This search aims to find which of 8 crystals of space group P-42m reaches a Debye temperature of 236.4 K, to within 10.0 K. The calculations use r2SCAN in the unnamed plane-wave code, one crystal after another.

Earlier calculations already provide the volume per atom of each candidate, listed in the table below.

| candidate | volume per atom (Å³) |
|---|---|
| Al2HgTe4 | 32.85 |
| Ga4SbAs2P | 23.54 |
| ZnAl2Te4 | 30.80 |
| Al4SbAs2P | 23.79 |
| ScAlIn2N4 | 13.84 |
| Al2CdTe4 | 32.91 |
| ScAlGa2N4 | 11.86 |
| FeCu3Se2S2 | 19.95 |

In earlier calculations on crystals of space group P-42m, a larger volume per atom has mostly been accompanied by a lower Debye temperature, which gives the search a sensible direction.

The calculation begins with Al2CdTe4 and returns 195.7 K. Since the value is below the target, the search moves to a crystal with a smaller volume per atom, namely ZnAl2Te4 (30.80 Å³), which gives 229.9 K. The result sits close enough to the target to settle the matter, and the search ends with this crystal after two runs.